### Finding the biaxial strain in the (001) plane that gives FeCoB2 (Pmn2_1) a chosen volume per atom

The biaxial strain in the (001) plane is adjusted until the volume per atom of FeCoB2 (Pmn2_1) lies within 0.010 Å³ of 7.938 Å³. Each run uses PBE as implemented in VASP. The calculations are available only at the following settings: -0.75, 0, +0.75 and +1.5 %.

Starting at 0 %, the calculation returns 7.869 Å³.

The value obtained so far was too low. It is known that stretching a crystal usually gives it more volume. The next run therefore used +0.75 %, on the side this points to. It gave 7.940 Å³.

With this result, the target of 7.938 Å³ is met within the tolerance. The search is complete.